# Searching among crystals of three elements for a given effective hole mass

Our goal is a crystal with an effective hole mass of 1.776 mₑ, within 0.040 mₑ, among 9 crystals of three elements. With r2SCAN in Quantum ESPRESSO 7.5, we calculate one candidate at a time until we find one. Before these calculations, all structures were relaxed with a different method, LDA. From earlier calculations we know the minimum direct gap of each candidate, and these values are collected in the table that follows.

| candidate | structure | minimum direct gap (eV) |
|---|---|---|
| Ag3AuS2 | R32 | 1.811 |
| K3ICl2 | P-6m2 | 4.076 |
| Si2CO6 | C2 | 7.258 |
| BaHI | P4/nmm | 3.042 |
| Ca5ZnO6 | P-3m1 | 4.213 |
| TiSi4C5 | R3m | 1.845 |
| YAlO3 | R-3 | 5.491 |
| LiBS2 | P3m1 | 1.552 |
| Mg5ZnO6 | P-3m1 | 4.514 |

Among crystals of three elements, earlier results show that the effective hole mass is mostly larger when the minimum direct gap is larger, which gives us a sensible order in which to test the candidates.

The calculation for Ag3AuS2, our first candidate, yields 0.773 mₑ. Because the value is below the target, we look for a larger minimum direct gap and take Mg5ZnO6 (4.514 eV). Its result is 1.759 mₑ. This crystal is therefore the one we were looking for, and the search ends here.